### Adjusting biaxial strain in the (001) plane to reach a set density for PtGe (Pnma)

Objective: a density of 13.626 g/cm³ ± 0.020 g/cm³ for PtGe (Pnma), reached by adjusting the biaxial strain in the (001) plane. Method: r2SCAN, run in VASP. Calculations are restricted to the settings -0.8, 0, +0.8 and +1.6 %.

The first run, at +0.8 %, gives 13.440 g/cm³.

The result so far is too low, and stretching a crystal usually lowers its density. On that basis the search continues with 0 %, which returns 13.539 g/cm³.

A straight line through the last two runs reaches the target at about −0.70 %. The nearest available setting, −0.8 %, gives 13.638 g/cm³.

The search ends at −0.8 %, where the value is 13.638 g/cm³. Three runs were needed.

All runs from this section are given below in order of execution.

| strain (%) | density (g/cm³) |
|---|---|
| 0.8 | 13.440 |
| 0 | 13.539 |
| −0.8 | 13.638 |